Among 11 crystals of space group Imm2, is there one whose mean nearest-neighbour distance comes to 2.04 Å, within 0.02 Å? The mean nearest-neighbour distance of each candidate is worked out in turn, using r2SCAN in the unnamed plane-wave code. The table below gives the mean atomic mass, already known, for each of the candidates.

<table>
<tr><th>candidate</th><th>mean atomic mass (u)</th></tr>
<tr><td>AlGa2N3</td><td>34.74</td></tr>
<tr><td>Al2Ga3P5</td><td>41.80</td></tr>
<tr><td>Zn2BeTe3</td><td>87.10</td></tr>
<tr><td>Cd4HgS5</td><td>81.05</td></tr>
<tr><td>GeSn2C2</td><td>66.81</td></tr>
<tr><td>Zr3HfSi8</td><td>56.40</td></tr>
<tr><td>Al2GaAsN2</td><td>37.77</td></tr>
<tr><td>ZnCd4Se5</td><td>90.99</td></tr>
<tr><td>ZrHf2CN2</td><td>81.37</td></tr>
<tr><td>LuYSc2O6</td><td>44.98</td></tr>
<tr><td>Mg5TeSe3S</td><td>51.81</td></tr>
</table>

Earlier results for crystals of space group Imm2 show that those with a higher mean atomic mass mostly have a larger mean nearest-neighbour distance as well, which helps to guide the choice.

The first candidate is ZrHf2CN2, with a mean nearest-neighbour distance of 2.27 Å. That is too high, so the next candidate should have a lower mean atomic mass: GeSn2C2, with 66.81 u. It gives 2.04 Å. With that result, the search has found its crystal, after two runs.